**Searching crystals that contain iodine for a target elastic constant C12**

Which of 10 crystals that contain iodine has an elastic constant C12 of 8 GPa, within 1 GPa? To find out, I calculated the elastic constant C12 with PBE+D3(BJ) in GPAW 26.7.0 for one candidate after another.

From earlier calculations I already have the mean nearest-neighbour distance of every candidate. They are listed here:

| candidate | mean nearest-neighbour distance (Å) |
|---|---|
| BiSbI6 (R3) | 3.04 |
| KI (rock salt) | 3.50 |
| LiI (rock salt) | 2.93 |
| SbI3 (P-31m) | 3.03 |
| HfPI (P3m1) | 2.68 |
| RhAsI (P3m1) | 2.56 |
| CuI2 (P4/mmm) | 2.60 |
| CdI2 (R-3m) | 3.00 |
| MgI2 (R-3m) | 2.91 |
| Sb2I3Cl3 (P31m) | 2.82 |

Among crystals that contain iodine, the earlier calculations mostly pair a larger mean nearest-neighbour distance with a lower elastic constant C12. I applied this rule only to crystals that contain iodine when choosing the next candidate.

The first candidate was CuI2. Its elastic constant C12 came out as 35 GPa.

To bring the value down, I turned to a crystal with a larger mean nearest-neighbour distance. That was BiSbI6, at 3.04 Å, which gave 8 GPa.

BiSbI6 gives 8 GPa, close enough to 8 GPa. In total I needed two runs.